# Finding the pressure at which Ba2TaBiO6 (C2/m) reaches a target width of the top valence band

At which pressure does the width of the top valence band of Ba2TaBiO6 (C2/m) reach 1.26 eV, within 0.02 eV? Runs with PBEsol in the unnamed plane-wave code answer this. Runs are restricted to -2, -1, 0, 0.3, 0.7, 1.5, 3, 5, 7.5 and 10 GPa, and the search is confined to these settings.

The search begins at 0 GPa, with a result of 1.37 eV.

The value is too high. One run gives no direction, so the next run is at 0.3 GPa, giving 1.39 eV.

A straight line through the last two runs reaches the target at about -1.65 GPa. The nearest available setting, -2 GPa, gives 1.27 eV.

This is within the tolerance. The search is complete after three runs.

The table below lists every run described above, in the order in which they were made.

```
pressure (GPa)	top valence band width (eV)
0	1.37
0.3	1.39
-2	1.27
```